Let's find which share of Pd replaced by Pt brings the bulk modulus of Pd (fcc) to 206.0 GPa, within 4.0 GPa. The calculations use PBEsol in GPAW. We can only run the calculation at a fixed set of settings, namely 0, 25, 50, 75 and 100 %.

So first we try 25 %. That gives 227.1 GPa.

The result is too high. To find out which direction helps, we make a second run at 0 %, which comes out at 207.1 GPa.

This is close enough to the target of 206.0 GPa, and we can stop.